Which strain along [111] under uniaxial stress gives K2SeBr6 (Fm-3m) a minimum direct gap of 3.189 eV, to within 0.010 eV? Calculations with GLLB-SC in GPAW are used to find out. Before the calculations, each structure was relaxed using r2SCAN. Consider only -2, -1, 0, +1 and +2 %, since runs at any other setting are not possible here.

At 0 %, the calculation yields 3.261 eV.
The first value lies above the target. A second run at −2 % is needed to find the direction, and it yields 3.156 eV.
From the last two runs, a linear estimate gives −1.4 %. The run at the nearest setting, −1 %, yields 3.208 eV.
The settings −2 % and −1 % are neighbours, and the target 3.189 eV lies between their results, but neither result is within the tolerance. The closer of the two is −1 %, with 3.208 eV. Linear interpolation between the two results reaches the target at about −1.4 %.

The complete sequence of runs is summarized below.

```
strain (%)	minimum direct gap (eV)
0	3.261
-2	3.156
-1	3.208
```